# Finding the biaxial strain in the (0001) plane that gives W4Se5S3 (P3m1) the wanted in-plane stress

The question here is which biaxial strain in the (0001) plane gives W4Se5S3 (P3m1) an in-plane stress of 3.592 GPa, within 0.500 GPa, and we settled it with PBE+D3(BJ) calculations in GPAW 26.7.0. Calculations are available only at -2, -1, +1 and +2 %, so the answer is limited to these settings.

Starting at +2 %, we obtain 4.828 GPa. Given that more stretching needs more tensile stress, a value that is too high points toward +1 %, and the run there gave 2.511 GPa. The neighbouring settings +1 % and +2 % bracket the target of 3.592 GPa, but both results fall outside the tolerance, and the search stops without a match. The nearest result is 2.511 GPa at +1 %. Joining the two results by a straight line gives about +1.5 % for the target.